We determine the biaxial strain in the (0001) plane at which AlPO4 (P6_422) has a strain normal to the plane of −1.4 %. The tolerance is 0.3 %. Calculations use SevenNet-0 as implemented in SevenNet. Calculations are available only at -2, -1, +1 and +2 %.

The first run, at −1 %, gives 1.3 %. The result to date is too high. The next step follows from the fact that a crystal that is stretched in a plane usually gets thinner across it. Setting +2 % gives −2.6 %.

The last two runs define a straight line. This line meets the target at about +1.1 %. We use +1 %, the nearest available setting, and obtain −1.3 %. It matches −1.4 % within the tolerance. The search ends after three runs.